### Matching a target maximum atomic spin moment within a set of crystals that contain tin

Calculations with SCAN, performed in VASP 6.6.1 for one candidate at a time, are used to find which of 8 crystals that contain tin has a maximum atomic spin moment of 1.795 μB to within 0.070 μB. All structures were first relaxed using PBE, and the present calculations were performed on these relaxed structures.

Earlier calculations provide the density of states near the Fermi level for every candidate, as given in the following table.

<table>
<tr><th>candidate</th><th>structure</th><th>DOS within 0.2 eV of the Fermi level (states/eV per atom)</th></tr>
<tr><td>Mn6InSn</td><td>P-6m2</td><td>0.787</td></tr>
<tr><td>Fe6SnAs</td><td>P-6m2</td><td>0.550</td></tr>
<tr><td>FeWSn2</td><td>P2_1</td><td>0.523</td></tr>
<tr><td>ZnCoNiSn</td><td>P4mm</td><td>0.454</td></tr>
<tr><td>Mn6GaSn</td><td>P-6m2</td><td>0.873</td></tr>
<tr><td>Sr2RuSnO6</td><td>P4/mmm</td><td>0.195</td></tr>
<tr><td>Mn6AlSn</td><td>P-6m2</td><td>0.668</td></tr>
<tr><td>Sr2RuSnO6</td><td>C2/m</td><td>0.411</td></tr>
</table>

The choice of candidates is guided by earlier results for crystals that contain tin, in which a higher density of states near the Fermi level mostly accompanies a larger maximum atomic spin moment.

The first candidate is Mn6GaSn, with a calculated maximum atomic spin moment of 3.173 μB. This is too high, so a crystal with a lower density of states near the Fermi level is taken next. The choice is FeWSn2, with a density of states near the Fermi level of 0.523 states/eV per atom, and it gives 2.586 μB. The value is above the target. A lower density of states near the Fermi level is therefore sought, and ZnCoNiSn (0.454 states/eV per atom) is calculated next, giving 1.309 μB. On the basis of the results so far and the rule that guided the search, the wanted crystal should have a density of states near the Fermi level between 0.454 states/eV per atom and 0.523 states/eV per atom. None of the remaining untried candidates lies in that range, so the search ends here without a match. The closest result was that of ZnCoNiSn, with 1.309 μB.